### The maximum zone-centre phonon frequency without LO shift of crystals of three elements and the search for a target value

Among 16 crystals of three elements, we looked for a maximum zone-centre phonon frequency without LO shift of 126 cm⁻¹, within 30 cm⁻¹. The maximum zone-centre phonon frequency without LO shift was computed with PBEsol in Quantum ESPRESSO 7.5 for one candidate at a time. Earlier calculations provide the mean nearest-neighbour distance for all candidates. The table lists them.

| candidate | structure | mean nearest-neighbour distance (Å) |
|---|---|---|
| LaH2F | P6/mmm | 2.3502 |
| MgSiN2 | Pna2_1 | 1.8273 |
| SrCd2As2 | P-3m1 | 2.7980 |
| MnNi2Sb | Heusler | 2.5845 |
| Ga3AsN4 | P3m1 | 1.9570 |
| InBN2 | I-42d | 1.7464 |
| CsCu2I3 | Cmcm | 2.8131 |
| ScInN2 | C2/m | 2.2389 |
| InAgSe2 | P3m1 | 2.5764 |
| MnFeTe2 | P-3m1 | 2.6245 |
| LiZnP | half-Heusler | 2.4534 |
| Pb3TeSe2 | P-3m1 | 3.0826 |
| Ca2NCl | R-3m | 2.5427 |
| HfTi2N3 | I4/mmm | 2.0879 |
| Li2MgIn | Heusler | 2.8699 |
| MgCuO2 | P-4m2 | 1.9548 |

We guided the choice by a trend seen in earlier results for crystals of three elements. Those with a larger mean nearest-neighbour distance mostly show a lower maximum zone-centre phonon frequency without LO shift.

The first candidate is MnFeTe2. Its maximum zone-centre phonon frequency without LO shift is 205 cm⁻¹.

The value is too high. The next candidate, SrCd2As2, has a larger mean nearest-neighbour distance of 2.7980 Å and gives 169 cm⁻¹.

A straight line through the last two results puts the target at a mean nearest-neighbour distance of about 3.0052 Å. Of the remaining candidates, Pb3TeSe2 comes nearest (3.0826 Å). It gives 142 cm⁻¹.

It is therefore the crystal we were looking for. The search took three runs.